We want the net spin moment per atom of LaAlO3 (cubic perovskite) to be 0.625 μB, within 0.030 μB, and vary the share of Al replaced by Fe to get there. The calculations use PBE in VASP 6.6.1. Possible runs are restricted to the settings 25, 50, 75 and 100 %.

The first run, at 50 %, gives 0.150 μB. The result lies below the target. To find the direction, a second point is calculated at 25 %. It gives 0.050 μB. The value moved further from the target, so the next setting, 75 %, lies on the other side. It gives 0.458 μB. The linear estimate from the last two runs is about 95 %. The nearest setting that can be used is 100 %. It gives 0.604 μB. With this, the target 0.625 μB is met within the tolerance. The search is complete.